This search goes through 11 crystals of three elements to find a density of 6.196 g/cm³, within 0.100 g/cm³. We calculate the density with RPBE in Quantum ESPRESSO 7.5 for one crystal at a time. For every candidate, we already know the mean atomic mass, listed here:

| candidate | mean atomic mass (u) |
|---|---|
| ZrSiS (P4/nmm) | 50 |
| PbTiO3 (cubic perovskite) | 61 |
| La2TeO2 (I4/mmm) | 87 |
| ZnGeN2 (P3m1) | 42 |
| Zr2TeN (Pmm2) | 81 |
| ZrTiO4 (I-4m2) | 34 |
| Ga2CdO4 (spinel) | 45 |
| InAlN2 (P3m1) | 42 |
| B2PN (R3m) | 17 |
| Co2AgSn (Heusler) | 86 |
| ZrGeO4 (I-4m2) | 38 |

Earlier results for crystals of three elements show that those with a higher mean atomic mass mostly have a higher density, and this guides the choice of the next candidate.

We begin with B2PN and obtain 3.101 g/cm³. Too low, so we pick a crystal with a higher mean atomic mass, namely PbTiO3 at 61 u. It yields 7.879 g/cm³. From a straight line through the last two results, the target corresponds to a mean atomic mass of about 46 u. Of the crystals left, Ga2CdO4 (45 u) fits best and returns 6.131 g/cm³. The crystal thus fulfils the condition, and the search ends after three runs.